# Worked example: searching crystals of space group R3m for a given effective hole mass

We are given 10 crystals of space group R3m and need one with an effective hole mass of 0.85 mₑ, to within 0.03 mₑ. Candidates are calculated one by one using rev-vdW-DF2 in CP2K.

The minimum direct gap of each candidate is known from earlier calculations and is listed in the table below.

| candidate | minimum direct gap (eV) |
|---|---|
| Si3Ge7 | 0.309 |
| ZnPb3Se3S | 1.293 |
| GeBi2Te4 | 0.378 |
| GeSnS2 | 0.335 |
| Al2TeSe | 1.104 |
| MoSeS | 1.585 |
| Hf2GeN4 | 0.623 |
| ScSbTeSe2 | 0.711 |
| GeSb2Te3Se | 0.462 |
| TiPbSeC | 0.772 |

Among crystals of space group R3m, earlier results show that the effective hole mass is mostly larger where the minimum direct gap is larger. This rule guides the search.

The first candidate is ScSbTeSe2, whose effective hole mass comes out as 0.21 mₑ. As the value falls short of the target, the next candidate should have a larger minimum direct gap. This is MoSeS, at 1.585 eV, which gives 0.84 mₑ. Here we have found the crystal in question, and no further run is needed.